## Target minimum direct gap for GePbSeS (Pm): a scan over biaxial strain in the (001) plane

This search looks for the biaxial strain in the (001) plane that brings the minimum direct gap of GePbSeS (Pm) to 0.66 eV. A deviation of up to 0.01 eV is accepted. All runs use rev-vdW-DF2 in CP2K. Runs were possible only at the settings -2.4, -1.2, 0, +1.2 and +2.4 %.

The starting point is 0 %. It gives 0.70 eV. The target is lower than this. A second point at +2.4 % is taken to find the direction. It returns 0.83 eV. By a linear estimate, the target lies at roughly −0.7 %. The run is made at −1.2 %, the nearest available setting. It returns 0.66 eV. The tolerance is met, and the search stops after three runs.

For reference, every run from this screening is given below. The rows follow the order of execution.

| strain (%) | minimum direct gap (eV) |
|---|---|
| 0 | 0.70 |
| 2.4 | 0.83 |
| −1.2 | 0.66 |